### Solution: choosing the pressure that gives Ga2InP3 (Imm2) its wanted lattice parameter a

The task is to find the pressure at which Ga2InP3 (Imm2) has a lattice parameter a of 3.90 Å, within 0.01 Å. The runs use PBEsol in Quantum ESPRESSO 7.5. At settings other than 0, 2, 4 and 8 GPa, no runs are possible.

Starting at 0 GPa, the result is 3.94 Å. The value so far is too high. Since pressure usually shortens the lattice parameters, the next setting is 4 GPa, which gives 3.87 Å. From the last two runs, a linear estimate gives about 2.3 GPa. Of the settings available, 2 GPa is nearest: 3.90 Å. Here the result meets the target of 3.90 Å within the tolerance, and the search is finished.